### Crystals that contain zirconium screened for density

Among 16 crystals that contain zirconium, the target is a density of 11.830 g/cm³ to within 0.200 g/cm³. Calculations use PET-OMat-S in UPET and treat one candidate at a time.

The mean atomic mass of each candidate is known in advance:

| candidate | structure | mean atomic mass (u) |
|---|---|---|
| ZrHf3Pt4Ge4 | P-43m | 141 |
| Zr2FeNi3 | R-3m | 69 |
| Zr4AlInC2 | P-6m2 | 66 |
| Zr3Hf2In | P-6m2 | 124 |
| ZrWS8 | P422 | 53 |
| ZrAlNi | P-62m | 59 |
| Zr4Nb2C3N3 | Pm | 52 |
| ZrHfCo6B | P4mm | 70 |
| ZrWC | P3m1 | 96 |
| ZrHf2TiO8 | R3m | 52 |
| ZrTa2Nb2WN6 | P-6 | 76 |
| Zr2NbCN2 | P-3m1 | 53 |
| ZrNb3Mo2C3 | P3m1 | 66 |
| ZrMo2CN2 | I4/mmm | 54 |
| ZrTi2Pb3O9 | Pmm2 | 64 |
| Zr3Hf5Si8 | C2 | 87 |

For crystals that contain zirconium, earlier results indicate that the density is mostly higher where the mean atomic mass is higher. The choice of candidates follows this trend.

First, ZrTi2Pb3O9 is calculated. Its density is 7.367 g/cm³. That is too low, so a crystal with a higher mean atomic mass comes next: Zr3Hf2In, with a mean atomic mass of 124 u. It gives 8.928 g/cm³. The result falls short of the target. Moving to a higher mean atomic mass, we take ZrHf3Pt4Ge4 (141 u), which gives 11.934 g/cm³. This crystal fits the requirement within the tolerance, which completes the search after three runs.